**Thickness of a film with (110) faces needed for a chosen minimum direct gap in ZnSe (zinc blende)**

Target: a minimum direct gap of 1.822 eV for ZnSe (zinc blende), within 0.010 eV. Setting: thickness of a film with (110) faces. Method: PBE in GPAW with local orbitals. The geometries come from an earlier relaxation with PBEsol. The available settings are limited to 6, 8, 10 and 11.9 Å.

The search opens with a run at 8 Å. The result is 2.014 eV.

That is above the target, and a single run does not show which way to move, so a second run is made at 10 Å. It gives 1.900 eV.

The last step went the right way but not far enough, so the next run goes further, to 11.9 Å. It gives 1.828 eV.

This result is within tolerance, and the search is done.